## Finding the pressure at which CaTi2PbO6 (P4/mmm) reaches a target volume per atom

Finding the pressure at which the volume per atom of CaTi2PbO6 (P4/mmm) is 11.472 Å³, within 0.020 Å³, took several PBEsol+U calculations in SIESTA 5.4.2, which I describe below. Bear in mind that the calculations can be set up at 0, 2, 4 and 8 GPa and at no other settings.

At 0 GPa, the first calculation came out at 11.954 Å³. The value so far was too high, and since pressure lowers the volume per atom, the next setting had to lie on the side that corrects this. I chose 4 GPa, which gave 11.705 Å³. On a straight line through the previous two points the target falls at about 7.7 GPa. Taking the nearest setting, 8 GPa, gave 11.481 Å³. Since this lies within the tolerance, the search was complete after three runs.